At which strain along [010] under uniaxial stress does the volume per atom of TiIrSi (Pnma) reach 14.485 Å³, within 0.010 Å³? Calculations with PBEsol in VASP 6.6.1 are used to answer this. Calculations are available at 0, +1.2, +2.4 and +3.6 % and at no other settings.

We begin at 0 %, where the calculation yields 14.295 Å³.

So far the result is too low. It is known that stretching a crystal usually gives it more volume, and this points the search toward +2.4 %. The value there is 14.421 Å³.

According to a straight line through the two most recent results, the target lies at about +3.6 %. Since the nearest setting available is +3.6 %, the next run is made there and gives 14.489 Å³.

This lies within the tolerance of the target, and the search ends after three runs.